**The electron affinity of Sb4Te3Se3 (single layer) as a function of the biaxial strain in its plane**

At which biaxial strain in its plane does the electron affinity of Sb4Te3Se3 (single layer) reach 4.99 eV, within 0.04 eV? We answer this with LDA calculations in GPAW. The crystal structures had been relaxed beforehand with PBE. The choice is restricted to the settings -3, -1.5, 0, +1.5 and +3 %, since runs are possible at these values only.

Our first run is at 0 % and gives 4.87 eV. Since the result is too low and the direction is not yet known, a second run at +1.5 % is needed. It yields 5.07 eV. No available setting works here. The neighbouring settings 0 % and +1.5 % bracket the target of 4.99 eV, yet both miss it by more than the tolerance. The closest result comes from +1.5 %, at 5.07 eV. Drawing a straight line between the two results puts the target at roughly +0.9 %.